Volume per atom and the pressure of Pt (diamond)

The task is to find the volume per atom that brings the pressure of Pt (diamond) to 12.4 GPa. A deviation of up to 4.0 GPa is accepted. We use LDA in VASP 6.6.1. Only the settings 14.645, 19.832, 20.733, 22.531, 22.536 and 24.339 Å³ are available for runs.

The search begins at 19.832 Å³, with a result of 25.7 GPa. The value so far is too high. It is known that a smaller volume means a higher pressure. The next run therefore used 22.531 Å³ and gave 0.1 GPa. The last two runs define a straight line. It meets the target near 21.234 Å³. The nearest setting we can use is 20.733 Å³, which gives 14.9 GPa. The result lies within the tolerance. No further runs are needed.